The question taken up next concerns ZnSe (R3m): which thickness of a film with (11-20) faces gives it an electron affinity of 3.621 eV, to within 0.030 eV? It is settled by calculations with PBEsol in the unnamed code. Calculations are available at 4, 6, 8 and 10 Å and at no other settings.

We begin at 8 Å, where the calculation yields 3.727 eV. Because one result cannot indicate the direction, and this one lies above the target, a second point at 4 Å is calculated. It comes out at 3.275 eV. The target lies between the results at 4 Å and 8 Å, so the next run is at 6 Å, between the two. It gives 3.631 eV. Since this falls within the tolerance, the search is complete.